Finding the biaxial strain in the (0001) plane that gives AlSb (wurtzite) a chosen band gap

We ask at which biaxial strain in the (0001) plane the band gap of AlSb (wurtzite) reaches 1.00 eV within 0.02 eV, and answer this with LDA calculations in CP2K. We compute this quantity only at -4.5, -3, -1.5 and 0 %.

The search begins at 0 %, which yields 1.06 eV. Because the first run sits at an extreme setting and its value exceeds the target, every remaining candidate lies on one side. The next run uses -3 % and yields 0.84 eV. Drawing a straight line through the two latest results places the target at about -0.8 %. At the nearest setting, -1.5 %, we find 0.99 eV. This result lies within the tolerance, and the search ends.